## Screening crystals that contain calcium for a target volume per atom

This memo tracks a search over 12 crystals that contain calcium. Target volume per atom: 11.7 Å³, within 0.8 Å³. Runs use PBE in VASP, one crystal at a time. For every candidate, the mean atomic mass is known in advance. It is given below.

| candidate | structure | mean atomic mass (u) |
|---|---|---|
| Ba2CaCr10Cd | Immm | 68 |
| Ca2ZrHfTe6 | P2_1/c | 112 |
| CaZrO3 | cubic perovskite | 36 |
| BaCa2PbSe | P4/mmm | 101 |
| CaYScO4 | I4mm | 34 |
| Ca2TaBiO6 | I4/m | 57 |
| CsCaMn4As4 | P4/mmm | 69 |
| Ca2SnPb3Sb2 | P-4m2 | 133 |
| BaCaTi2O6 | P4/mmm | 37 |
| CaFe9Si2 | I4_1/amd | 50 |
| Ca3Zn6Bi2As3P | P31m | 79 |
| CaMgF4 | Pmn2_1 | 23 |

The choice follows a trend seen in earlier results. For crystals that contain calcium, those with a higher mean atomic mass mostly have a larger volume per atom.

We start with Ba2CaCr10Cd. Result: 21.4 Å³. Above target. Next candidate: CaYScO4, whose mean atomic mass is lower at 34 u. Result: 13.6 Å³. By a straight line through the last two results, the target lies near 26 u in mean atomic mass. CaMgF4 is closest at 23 u. It gives 11.6 Å³. This crystal fits the target 11.7 Å³. The search ends here, after three runs.